### Matching a required band gap across crystals that contain lead

The aim was to find, among 14 crystals that contain lead, a crystal whose band gap equals 1.5 eV to within 0.1 eV. Each candidate was calculated in turn using HSE06 in VASP 6.6.1. Structural relaxation had been performed separately, using r2SCAN, before the properties were calculated. The candidates and their known mean atomic masses are listed in the table below.

| candidate | structure | mean atomic mass (u) |
|---|---|---|
| Pb2TeS | R-3m | 143.51 |
| Pb3Te2Se | P-3m1 | 159.30 |
| CaMg4PbS6O24 | P-3 | 25.58 |
| HgPb2Te3 | Immm | 166.30 |
| MgSn2PbTe4 | P2/m | 122.42 |
| In2Pb2O5 | Ima2 | 80.45 |
| Cs2Pb2I5Br | I4/mmm | 139.46 |
| Mg4PbTe4Se | R3m | 89.38 |
| Pb3TeSe2 | P-3m1 | 151.19 |
| Si5PbC6 | Cm | 34.97 |
| InPbAsSe | R3m | 118.98 |
| HfTiPb2O6 | R3m | 73.68 |
| Cd2Pb2TeS3 | R3m | 107.88 |
| CaZrPb2O6 | P4mm | 64.17 |

The selection relied on a trend seen in earlier results for crystals that contain lead, in which a higher mean atomic mass usually accompanies a smaller band gap.

The initial candidate was Pb2TeS, whose band gap came out at 1.0 eV.

To raise the value, a candidate with a lower mean atomic mass was selected. MgSn2PbTe4, with 122.42 u, gave 0.3 eV.

MgSn2PbTe4 did not follow the expected trend and moved the result away from the target. Since the mean atomic mass evidently does not account for everything, further candidates were calculated. With the result below the target, the search moved to Mg4PbTe4Se, whose mean atomic mass is lower at 89.38 u, and obtained 2.0 eV.

Linear estimation from the two most recent results points to a mean atomic mass of about 99.10 u. Among the remaining crystals, Cd2Pb2TeS3, with 107.88 u, is closest and gave 1.4 eV.

This crystal thus satisfies the target of 1.5 eV and concludes the search.